Calculations with PBE in VASP were used to find the biaxial strain in its plane that brings the work function of TiSnSe4 (single layer) to 5.90 eV within 0.01 eV. Within this data set, the setting takes the values 0, +1, +2 and +4 % only.

Starting at 0 %, the calculation gives 5.80 eV.

An end setting was used first and its value is too low. Only one side is left to search, and +1 % comes next, with 5.86 eV.

The last two results, connected by a straight line, meet the target at about +1.7 %. At +2 %, the closest available setting, the result is 5.91 eV.

The result agrees with the target of 5.90 eV within the tolerance, so no further runs were made.